Finding the share of Se replaced by Te that gives HfTaSe2S2 (single layer) a chosen lattice parameter b

For HfTaSe2S2 (single layer), the question is which share of Se replaced by Te brings the lattice parameter b to 6.264 Å within 0.006 Å. Calculations with MACE-MPA-0 in MACE were used to find out. For this part of the report, the only settings that could be modelled were 0, 25, 50, 75 and 100 %.

A first run was made at 50 %, and the result is 6.294 Å. The result is too high, and a second point is needed to know which way to go. At 0 % the value is 6.237 Å.

A linear estimate from the last two runs puts the target at roughly 24 %, so the next run was at 25 %, the closest setting available. It gives 6.261 Å. This is close enough to 6.264 Å to meet the tolerance, and so the search ended.